**Finding the share of Cu replaced by Pd that gives Cu3AsP (Pmm2) a wanted volume per atom**

We want the volume per atom of Cu3AsP (Pmm2) to come to 16.198 Å³, within 0.090 Å³, by changing the share of Cu replaced by Pd. Calculations with PBEsol in GPAW show when it does. Only the settings 0, 16.7, 66.7, 83.3 and 100 % are available for runs.

The search begins at 0 %, which gives 15.890 Å³.
The first result, taken at an end of the range, was too low. That leaves settings on one side only, so we go on with 66.7 %, which yields 17.191 Å³.
A straight line through the last two runs reaches the target at about 16 %. The nearest available setting is 16.7 %, which gives 16.256 Å³.
The result is within the tolerance, so no more runs are needed. The search took three runs.